Matching a wanted volume per atom among crystals that contain chromium

Which of 12 crystals that contain chromium has a volume per atom of 10.96 Å³, within 0.20 Å³? To answer this, the candidates are calculated one at a time with PBE+U in VASP.

The candidates and their known values of mean atomic mass are shown below.

```
candidate,mean atomic mass (u)
Mn5Cr3O12 (R-3),31.13
K2ZnCrF7 (Imma),29.87
SrCr4O9 (Pmmn),31.40
Li2Ti7Cr2O19 (C2/m),25.23
NaCrNiF6 (P4_2nm),27.52
Na2Cr2B2O7 (P2_1/m),21.81
CrAgPtF6 (P31c),52.10
CsZnCrF6 (Imma),40.47
Li6Ti2CrF18 (P-3m1),19.68
KNbCr3O9 (Pmn2_1),30.86
ScV2CrO8 (C2/m),27.24
Ba2VCrO5 (Cc),50.84
```

Earlier results for crystals that contain chromium show that those with a higher mean atomic mass mostly have a larger volume per atom. This guides the choice.

The search starts with Ba2VCrO5. It gives 15.42 Å³.

This lies above the target. A crystal with a lower mean atomic mass is tried next: ScV2CrO8, at 27.24 u. The result is 12.92 Å³.

This is too high. So the next candidate should have a lower mean atomic mass. It is Na2Cr2B2O7, with a mean atomic mass of 21.81 u. It gives 11.48 Å³.

On a straight line through the last two points, the target lies at a mean atomic mass of about 19.85 u. Li6Ti2CrF18, with 19.68 u, is nearest among those left. Its result is 11.06 Å³.

This crystal is the one sought. The search took four runs.